Finding the strain along [010] under uniaxial stress at which TiAlNi (Amm2) reaches a target volume per atom

This section asks which strain along [010] under uniaxial stress gives TiAlNi (Amm2) a volume per atom of 14.26 Å³, within 0.01 Å³, and answers it with PET-OMat-S calculations in UPET. Calculations can be done at 0, +1, +2 and +3 % and at no other setting.

A first calculation at 0 % yields 14.02 Å³. It is known that stretching a crystal usually gives it more volume. With the current value too low, the search continues at +2 %, which yields 14.18 Å³. A linear estimate from the last two runs puts the target at about +3.0 %. The nearest available setting, +3 %, gives 14.26 Å³. With this value the target of 14.26 Å³ is met, and no further run is needed.

All runs described in this section are collected in the following table in the order they were carried out.

| strain (%) | volume per atom (Å³) |
|---|---|
| 0 | 14.02 |
| 2 | 14.18 |
| 3 | 14.26 |